# Locating the biaxial strain in the (001) plane at which TiMo (Cmmm) attains a given Fermi velocity

The biaxial strain in the (001) plane at which the Fermi velocity of TiMo (Cmmm) attains 4.61 ×10⁵ m/s, within 0.01 ×10⁵ m/s, was located by means of SCAN calculations in VASP. The structures were not relaxed in this step but had already been optimised with PBE. Runs are available at -1, -0.5, 0, +0.5 and +1 % and at no other settings.

The first run was performed at 0 % and gave 4.54 ×10⁵ m/s. With the value too low and only one run available, the direction was uncertain, so a second calculation was carried out at -0.5 %. It gave 4.48 ×10⁵ m/s.

A straight line through the last two points reaches the target at about +0.58 %. The nearest available setting is +0.5 %, which gave 4.58 ×10⁵ m/s. The last two results, joined by a straight line, point to about +0.80 %. A calculation at the nearest available setting, +1 %, gave 4.62 ×10⁵ m/s. The result is within the tolerance, and no further runs were needed. In total the search took four runs.